Here I determine, with PBEsol calculations in VASP, the strain along [010] under uniaxial stress at which Hf3SiO8 (Immm) has a density of 8.65 g/cm³ within 0.01 g/cm³. I can give results for -1.6, -0.8, 0, +0.8 and +1.6 % only, since these are the settings at which runs are possible.

At -0.8 %, the first result is 8.62 g/cm³. The value so far is too low. Since stretching a crystal usually lowers its density, I moved to -1.6 %, which gave 8.67 g/cm³. The closest result I obtained is 8.67 g/cm³, for -1.6 %. It is not within the tolerance of the target. The neighbouring settings -1.6 % and -0.8 % bracket 8.65 g/cm³, and a straight line between their results crosses it at about -1.28 %.